For TiNbN2 (P4/mmm), the question is which share of N replaced by C gives a volume per atom of 10.097 Å³, to within 0.030 Å³. It is answered with PBEsol calculations in VASP 6.6.1. The available settings are limited to 0, 25, 50, 75 and 100 %.

The search starts at 0 %, which gives 9.952 Å³.

The search began at one end of the range, where the value came out too low. Moving to the only side left, 50 % gives 10.240 Å³.

A straight line through the last two runs reaches the target at about 25 %. The nearest available setting is 25 %, which gives 10.094 Å³.

That is close enough to 10.097 Å³, and the search finishes here.